A target minimum direct gap among crystals of space group Cm that contain arsenic

The question here is which of 9 crystals of space group Cm that contain arsenic has a minimum direct gap of 0.56 eV, within 0.05 eV. We calculate the minimum direct gap for one candidate at a time, using PBE+D3(BJ) in CP2K. All structures used here were first relaxed with PBEsol. Below are the candidates together with their known mean atomic mass.

| candidate | mean atomic mass (u) |
|---|---|
| AlIn5As2P4 | 72.90 |
| Ga3AsP2 | 57.67 |
| Al5As2P3 | 37.77 |
| In5As2P3 | 81.69 |
| AlGa5As2P4 | 54.11 |
| Al2GaIn2As5 | 72.79 |
| Al2AsP | 39.96 |
| Al4Ga2Sb3As3 | 69.79 |
| Ga5As2P3 | 59.14 |

In crystals of space group Cm that contain arsenic, as earlier results show, the minimum direct gap mostly decreases as the mean atomic mass becomes higher. This served as our guide in the search.

We start with In5As2P3, which gives 0.20 eV. To bring the value up, we take AlIn5As2P4, which has a lower mean atomic mass (72.90 u). This gives 0.52 eV. This is the crystal we were looking for, so the search ends here.